For Zn2TeSe (P-4m2), the biaxial strain in the (001) plane is varied until the calculated density equals 5.344 g/cm³ within 0.010 g/cm³. All runs use PBE in GPAW. Calculations are available only at the following settings: -3.6, -2.4, -1.2 and 0 %.

The search begins at −1.2 %, which gives 5.367 g/cm³. The value so far is too high. Since stretching a crystal usually lowers its density, the next run uses 0 %, which gives 5.309 g/cm³. The target of 5.344 g/cm³ lies between the results for the neighbouring settings −1.2 % and 0 %, but neither result is within the tolerance. The closest is −1.2 %, with 5.367 g/cm³. A straight line between the two results reaches the target at about −0.7 %.